## Finding the pressure that gives LaLuO3 (R-3c) a chosen lattice parameter c

The aim here is to find the pressure at which the lattice parameter c of LaLuO3 (R-3c) reaches 13.9752 Å, to within 0.0400 Å. This was done with calculations using PBEsol in VASP 6.6.1. Only a fixed set of settings was available for the calculations, namely 0, 4, 8, 12 and 16 GPa, so the answer has to be one of these.

I started at 4 GPa, which gives 14.0494 Å. It is known that pressure usually shortens the lattice parameters. As the result up to this point was too high, this pointed towards 12 GPa, which gave 13.6851 Å. The target is bracketed by the runs at 4 GPa and 12 GPa, and the run at 8 GPa, in between, gives 13.8574 Å. None of the available settings met the tolerance. The target, 13.9752 Å, lies between the results for 4 GPa and 8 GPa, two neighbouring settings, and 4 GPa comes closest with 14.0494 Å. Drawing a straight line between the two results gives an estimate of about 5.5 GPa for the target.